We want to find the strain along [0001] under uniaxial stress at which NbMoN2 (P6_3/mmc) has a volume per atom of 10.53 Å³, give or take 0.01 Å³. To find it, we run MACE-MPA-0 in MACE. Runs exist for 0, +0.8, +1.6 and +2.4 %. Those are the only settings we can pick from.

Starting at +1.6 %, the result is 10.48 Å³. The value so far is too low. We know that stretching a crystal usually gives it more volume, so the next setting should lie on the side that corrects this. That points to +2.4 %, which gives 10.53 Å³. That's close enough to 10.53 Å³: +2.4 % gives 10.53 Å³, and we needed two runs.